**Identifying a crystal with the required Debye temperature from among crystals that contain silicon**

Which of 11 crystals that contain silicon has a Debye temperature of 558.74 K, within 20.00 K? Candidates are calculated one by one, using r2SCAN in the unnamed code. For each candidate, the volume per atom from previous calculations is tabulated below.

| candidate | structure | volume per atom (Å³) |
|---|---|---|
| Si7Ge | Pmm2 | 20.444 |
| SiGeO4 | I-4 | 15.258 |
| Si7C | Pm | 17.329 |
| Si7SnC8 | F-43m | 10.987 |
| V4SiC3 | P6_3/mmc | 10.072 |
| Mg2SiSnO6 | R3 | 9.946 |
| SiO2 | P3_121 | 12.620 |
| ZrPtSi | half-Heusler | 18.979 |
| TiVSi4 | F222 | 13.197 |
| Ca6SiGeN2 | Fm-3m | 21.943 |
| PdSiGe | I-4m2 | 17.052 |

In crystals that contain silicon, earlier calculations show the Debye temperature tending to be lower when the volume per atom is larger. Candidates are chosen with this in mind.

1. First candidate: ZrPtSi, giving a Debye temperature of 344.04 K.
2. The value falls short of the target. We therefore moved to SiGeO4, whose volume per atom is smaller at 15.258 Å³, and obtained 381.71 K.
3. Next comes SiO2, chosen for its smaller volume per atom of 12.620 Å³ because the last result was too low, and it yields 567.54 K.

SiO2 meets the target with 567.54 K, after three runs.